The search covers 11 crystals that contain barium, with the aim of finding a band gap of 2.548 eV (tolerance 0.100 eV). Candidates were calculated one after another with PBEsol in GPAW. The structures used in these calculations had previously been relaxed with PBE. The mean atomic mass of each candidate, known beforehand, is listed below.

<table>
<tr><th>candidate</th><th>structure</th><th>mean atomic mass (u)</th></tr>
<tr><td>Cs2BaTiS4</td><td>P-3m1</td><td>72.4</td></tr>
<tr><td>Ba2ZrO4</td><td>I4/mmm</td><td>61.4</td></tr>
<tr><td>BaIn4Si3</td><td>P4/mmm</td><td>85.1</td></tr>
<tr><td>BaCl2</td><td>fluorite</td><td>69.4</td></tr>
<tr><td>BaSbCl</td><td>Cc</td><td>98.2</td></tr>
<tr><td>Ba3SrS4</td><td>Pm-3m</td><td>78.5</td></tr>
<tr><td>BaSrHfSnO6</td><td>I-4</td><td>61.8</td></tr>
<tr><td>BaZrGa2Pb2</td><td>Amm2</td><td>130.4</td></tr>
<tr><td>Ba2TaBiO6</td><td>Fm-3m</td><td>76.1</td></tr>
<tr><td>BaNaGaIn2P4</td><td>P-42m</td><td>64.8</td></tr>
<tr><td>BaTiSO2</td><td>Pm</td><td>49.9</td></tr>
</table>

Earlier results for crystals that contain barium show that those with a higher mean atomic mass mostly have a smaller band gap. This trend guided the choice of candidates.

The search starts with BaCl2, which gives 5.310 eV.

This is above the target, so a crystal with a higher mean atomic mass was chosen next: BaSbCl, whose mean atomic mass is 98.2 u. It gives 0.000 eV.

Connecting the last two results by a straight line gives a mean atomic mass of about 84.4 u for the target. The next candidate, BaIn4Si3 (85.1 u), gives 0.000 eV.

The result is too low. The next candidate, Ba2TaBiO6, has a lower mean atomic mass (76.1 u) and gives 2.539 eV.

This crystal meets the criterion, and the search stops here.